Tuning the volume per atom of SiGeSn (P-3m1) by strain along [11-20] under uniaxial stress

For SiGeSn (P-3m1), the volume per atom depends on the strain along [11-20] under uniaxial stress. Using PBEsol in GPAW, we search for the strain along [11-20] under uniaxial stress that gives 25.33 Å³, within 0.02 Å³. Consider only -2.25, -1.5, -0.75 and 0 %, since runs at any other setting are not possible here.

The run at -2.25 % returns 25.13 Å³. The value so far is too low. Since stretching a crystal usually gives it more volume, the next setting is -0.75 %. It gives 25.34 Å³. This lies within the tolerance, and the search ends.